We are looking for a crystal with a mean nearest-neighbour distance of 2.6249 Å, within 0.0080 Å, among 14 crystals of the CsCl type that contain tungsten. The mean nearest-neighbour distance of each candidate is calculated with PET-OMat-S in UPET, one by one. The mean atomic mass of every candidate is already known:

```
candidate  mean atomic mass (u)
CoW                       121.4
CrW                       117.9
RhW                       143.4
VW                        117.4
AgW                       145.9
MnW                       119.4
ReW                       185.0
NbW                       138.4
AuW                       190.4
TaW                       182.4
TiW                       115.9
CuW                       123.7
NiW                       121.3
WMo                       139.9
```

The choice is guided by a pattern seen earlier in crystals of the CsCl type that contain tungsten. Those whose mean atomic mass is higher mostly have a larger mean nearest-neighbour distance.

1. TaW goes first, and its mean nearest-neighbour distance comes out at 2.8100 Å.
2. The result is above the target, so we turn to a crystal with a lower mean atomic mass, namely CoW (121.4 u), which gives 2.6029 Å.
3. Drawing a straight line through the last two points suggests a mean atomic mass of roughly 127.9 u. The nearest remaining candidate is CuW (123.7 u), which gives 2.6266 Å.

This is the crystal we were looking for.